## Biaxial strain in the (001) plane and the density of ZnCdSnO4 (Pmma)

At which biaxial strain in the (001) plane does the density of ZnCdSnO4 (Pmma) reach 6.589 g/cm³, within 0.009 g/cm³? vdW-DF-cx calculations in SIESTA answer this. Calculations are available only at -1.6, -0.8, 0, +0.8 and +1.6 %.

First run: 0 %, giving 6.497 g/cm³.

So far the value is too low. It is known that stretching a crystal usually lowers its density. Accordingly -1.6 % is tried next and yields 6.589 g/cm³.

With this run the target of 6.589 g/cm³ is reached within the tolerance, after two runs in all.